# Screening crystals that contain oxygen for a wanted Young's modulus

Goal: among 14 crystals that contain oxygen, find one with a Young's modulus of 67 GPa (tolerance 6 GPa). Each candidate is calculated separately in SevenNet 0.13.0 at the SevenNet-l3i5 level.

Known volume per atom values for the candidates, from earlier calculations:

```json
[
  {"candidate": "Mg3Zn2CdO6", "structure": "P3m1", "volume per atom (Å³)": 13.0},
  {"candidate": "Ta3AgO8", "structure": "Pmmn", "volume per atom (Å³)": 14.7},
  {"candidate": "YCd4AsO4", "structure": "P4/mmm", "volume per atom (Å³)": 17.3},
  {"candidate": "CaHf2SnO6", "structure": "P4/mmm", "volume per atom (Å³)": 14.0},
  {"candidate": "Ti3InO6", "structure": "R3", "volume per atom (Å³)": 11.6},
  {"candidate": "ZrHf3O8", "structure": "C2/c", "volume per atom (Å³)": 11.4},
  {"candidate": "CdPbSb4O12", "structure": "P-31m", "volume per atom (Å³)": 14.4},
  {"candidate": "Na2HIO", "structure": "Pnma", "volume per atom (Å³)": 25.2},
  {"candidate": "MgCuO2", "structure": "Cm", "volume per atom (Å³)": 11.9},
  {"candidate": "ZnCdO2", "structure": "P-4m2", "volume per atom (Å³)": 14.6},
  {"candidate": "Lu3AlO6", "structure": "R-3", "volume per atom (Å³)": 12.5},
  {"candidate": "Sc4Se3O3", "structure": "R32", "volume per atom (Å³)": 17.5},
  {"candidate": "BaNaZrTaO6", "structure": "F-43m", "volume per atom (Å³)": 14.1},
  {"candidate": "TaNbAl2O8", "structure": "Cm", "volume per atom (Å³)": 12.2}
]
```

Guide for the choice: in earlier results for crystals that contain oxygen, a larger volume per atom mostly comes with a lower Young's modulus.

1. Starting with Mg3Zn2CdO6, the Young's modulus comes out at 98 GPa.
2. To bring the value down, Ta3AgO8 is chosen (volume per atom 14.7 Å³, larger). Result: 51 GPa.
3. A straight line through the last two results puts the target at a volume per atom of about 14.1 Å³. Nearest among those left is BaNaZrTaO6 (14.1 Å³), which gives 210 GPa.
4. The result is above target. Next comes ZnCdO2, whose volume per atom is larger at 14.6 Å³, and it gives 72 GPa.

That matches. Search done after four runs.